Which of 11 crystals of space group R-3m that contain sulfur has an elastic constant C13 of 46.0 GPa, within 0.9 GPa? We calculate the elastic constant C13 candidate by candidate with PBEsol in VASP. We take the formation energy of each candidate from earlier calculations and collect it in the table below.

```
candidate,formation energy (eV/atom)
BaHgS2,-1.10
ZnPbS2,-0.50
CaMgS2,-1.83
Pb2SeS,-0.54
KLaS2,-1.92
Sn2SeS,-0.45
RbYS2,-1.91
NaYS2,-1.89
Ge2SeS,-0.25
RbBiS2,-0.81
NaLaS2,-1.86
```

Earlier results indicate that, among crystals of space group R-3m that contain sulfur, the elastic constant C13 is mostly higher when the formation energy is higher. We let this guide the search.

1. For RbYS2, the first candidate, we obtain an elastic constant C13 of 26.4 GPa.
2. Too low. Next comes RbBiS2, with a higher formation energy of -0.81 eV/atom. We obtain 27.7 GPa.
3. This is too low, so we take a crystal with a higher formation energy next: Ge2SeS, whose formation energy is -0.25 eV/atom. It gives 46.2 GPa.

This crystal is the one the search looks for, and the search ends after three runs.